# InSb (zinc blende) with the biaxial strain in the (110) plane varied to match a required in-plane stress

For InSb (zinc blende), the question was which biaxial strain in the (110) plane would bring the in-plane stress to −1.37 GPa, within 0.10 GPa. Runs with LDA in SIESTA 5.4.2 were made to settle it. The available settings were -1.6, -0.8, +0.8 and +1.6 %, and no calculations were made between or beyond them.

The search started with a run at +0.8 %, which gave 0.68 GPa. The result so far was too high. Since more stretching needs more tensile stress, the next run used −0.8 %, which gave −0.70 GPa. Drawing a straight line through the last two results, we estimated the target at about −1.58 %. We ran at −1.6 %, the nearest available setting, and obtained −1.42 GPa. The value was within the tolerance of the target, which ended the search.

The table below lists every run described above, in the order in which it was carried out.

<table>
<tr><th>strain (%)</th><th>in-plane stress (GPa)</th></tr>
<tr><td>0.8</td><td>0.68</td></tr>
<tr><td>−0.8</td><td>−0.70</td></tr>
<tr><td>−1.6</td><td>−1.42</td></tr>
</table>